## Pressure as a control on the lattice parameter c of AlGaSbAs (R3m)

We ask at which pressure the lattice parameter c of AlGaSbAs (R3m) reaches 20.37 Å, within 0.01 Å, and answer this with PET-MAD-S 1.6 calculations in UPET. No settings other than 0, 1, 2 and 3 GPa were considered in the runs.

The first run, at 0 GPa, gives 20.58 Å. The current value is too high, and the physics offers a clear guide here: pressure usually shortens the lattice parameters. Following this, the search turns to 2 GPa, where the value is 20.37 Å. This meets the target of 20.37 Å within the tolerance, which concludes the search after two runs.